At which pressure does the lattice parameter a of SiO2 (I-42d) reach 4.9566 Å, within 0.0400 Å? Calculations with PET-OMat-S in UPET answer this. Runs can only be done at 0, 2, 4 and 8 GPa.

The first setting is 0 GPa, and it gives 5.0442 Å. The current result is too high, and pressure usually shortens the lattice parameters. The search therefore continues with 2 GPa, which gives 4.8656 Å. Both 0 GPa and 2 GPa fall outside the tolerance, although the target of 4.9566 Å lies between their results. They are neighbours, so no setting remains between them. The nearest result is that of 0 GPa, 5.0442 Å. A straight line through the two results meets the target near 1.0 GPa.